Objective: find the strain along [11-20] under uniaxial stress at which the mean nearest-neighbour distance of CoNiCu (P3m1) reaches 2.453 Å within 0.002 Å. Each run is an EAM calculation in LAMMPS. Runs are available only at the following settings: -2.4, -1.6, -0.8 and 0 %.

The initial calculation at 0 % yields 2.496 Å. As stretching a crystal usually moves its atoms apart, a value that is too high indicates on which side to continue. The next run uses −1.6 % and yields 2.472 Å.

From a linear estimate the target lies at about −2.87 %. At −2.4 %, the nearest available setting, the value is 2.452 Å. The result agrees with the target of 2.453 Å within the tolerance. The search is complete after three runs.